# Selecting from films that contain mercury by ionisation energy

Among 11 films that contain mercury, which one has an ionisation energy of 5.6 eV (within 0.1 eV)? We compute candidates singly with HSE06 in VASP. All structures were relaxed with r2SCAN before these calculations.

Earlier calculations supply the band gap for all candidates. We list them in the table below.

```
candidate           crystal structure    film  band gap (eV)
HgS(110)                  zinc blende   8.3 Å            1.6
ZnHgSe2(11-20)                   P3m1   8.3 Å            2.1
Zn2CdHg3Te6(010)                   Cm   6.7 Å            2.3
CdHgSeS(11-20)                   P3m1   6.4 Å            2.3
ZnHgSeS(11-20)                    R3m   8.1 Å            2.1
ZnHg2Te3(010)                    Imm2  13.8 Å            1.3
ZnHgS2(10-10)                  P6_3mc   3.4 Å            2.4
CdHg2Te2Se(11-20)                P3m1   9.2 Å            1.5
CdHgTeS(11-20)                   P3m1   6.6 Å            2.2
ZnCd2Hg3Te3S3(010)                 Cm   6.5 Å            1.8
HgCdTe2(110)                   Pmc2_1   4.0 Å            2.0
```

Among films that contain mercury, a larger band gap mostly goes with a higher ionisation energy, according to earlier results. This guides our choice of candidates.

ZnHgSe2(11-20) comes first. Its ionisation energy is 6.2 eV. The value lies above the target, so the next candidate has a smaller band gap: ZnHg2Te3(010) at 1.3 eV, giving 5.4 eV. Fitting a straight line to the last two results places the target at a band gap of about 1.5 eV. CdHg2Te2Se(11-20), at 1.5 eV, is the closest of those left, and its result is 5.6 eV. With this the target 5.6 eV is reached, and this crystal is our answer. The search uses three runs.